Among 13 crystals that contain oxygen, we look for one with a refractive index of 2.095 within 0.040, calculating the refractive index with r2SCAN in the unnamed code for one candidate at a time. For each candidate, the band gap is already known from earlier calculations:

| candidate | structure | band gap (eV) |
|---|---|---|
| Na2SO4 | Fddd | 5.938 |
| Be4SO3 | P-43m | 3.345 |
| Si3GeN4O2 | P1 | 4.889 |
| Mg3ZnO4 | Pm-3m | 3.050 |
| YIn3O6 | R3 | 2.598 |
| CaMgSn2O6 | R3 | 3.472 |
| LuTaO4 | P2/c | 4.635 |
| SiO2 | C222_1 | 6.330 |
| SiO2 | P3_221 | 6.598 |
| YAuSO | R3m | 1.819 |
| Zr2HfTiO8 | I-42m | 3.910 |
| NbSbO4 | Pna2_1 | 2.995 |
| ZrHfO4 | P4/mmm | 3.849 |

The choice follows a trend from earlier results for crystals that contain oxygen: where the band gap is larger, the refractive index is mostly lower.

We calculate Na2SO4 first and obtain 1.480. To bring the result up, we take a crystal with a smaller band gap, namely Mg3ZnO4 at 3.050 eV. Its result is 1.853. This is too low, so we turn to a crystal with a smaller band gap: YIn3O6, with 2.598 eV, which gives 2.061. This crystal is the one the search looks for, so it ends here.